The aim is to determine the share of Ni replaced by Pd for which Ni (fcc) attains a density of 11.45 g/cm³, within a tolerance of 0.10 g/cm³. The calculations are carried out in the unnamed code with PBEsol. Calculations are available only at the following settings: 0, 25, 50, 75 and 100 %.

The search begins at 50 %, where the result is 10.86 g/cm³.
Being too low, this value calls for a second run, since the direction cannot be inferred from one point. At 75 % the result is 11.51 g/cm³.
This value meets the target of 11.45 g/cm³ within the tolerance, which concludes the search.